We look for the share of As replaced by P that gives GaInSbAs (Pm) a mean nearest-neighbour distance of 2.5044 Å, within 0.0030 Å. Each run is a PBEsol calculation in VASP. The available settings are 0, 33.3, 66.7 and 100 %. No other values can be used.

At 33.3 %, the first run gives 2.5318 Å. Too high. With only one run, the direction is unknown. So we try 100 % next and get 2.4885 Å. We draw a straight line through the last two results. It meets the target at about 76 %. We run at 66.7 %, the closest setting we have, and get 2.5059 Å. That meets the target of 2.5044 Å. No more runs are needed.